Search over share of Br replaced by Cl for the target lattice parameter a of AgBr (zinc blende)

This search looks for the share of Br replaced by Cl at which the lattice parameter a of AgBr (zinc blende) comes to 6.054 Å, within 0.030 Å, using r2SCAN+D3(BJ) in the unnamed code. We can run calculations only at 0, 25, 75 and 100 %.

Starting at 75 %, the calculation gives 6.007 Å. The first result falls short of the target, but one point does not fix the direction. A run at 0 % gives 6.200 Å. The next run goes to 25 %, inside the interval from 0 % to 75 % that contains the target. It returns 6.135 Å. Both neighbouring settings, 25 % and 75 %, miss the tolerance, although their results lie on either side of the target of 6.054 Å. Of the two, 75 % is closer, with 6.007 Å. A linear estimate puts the target at about 57 %.